The question considered is which biaxial strain in the (10-10) plane brings the density of InN (wurtzite) to 6.90 g/cm³, with a tolerance of 0.02 g/cm³. It is answered by r2SCAN calculations in VASP 6.6.1. The search is restricted to the computed settings, namely -4.5, -3, -1.5 and 0 %.

At 0 %, the initial calculation yields 6.84 g/cm³.

As stretching a crystal usually lowers its density, and the value obtained so far was too low, the search continued with -3 %. The result was 7.07 g/cm³.

With the target enclosed by the runs at -3 % and 0 %, the next calculation is at -1.5 %, which gives 6.95 g/cm³.

Between the adjacent settings -1.5 % and 0 % the result passes 6.90 g/cm³, but neither setting gives a value within the tolerance. The best available is -1.5 %, which gives 6.95 g/cm³. Interpolating linearly between the two suggests that the target would be reached near -0.8 %.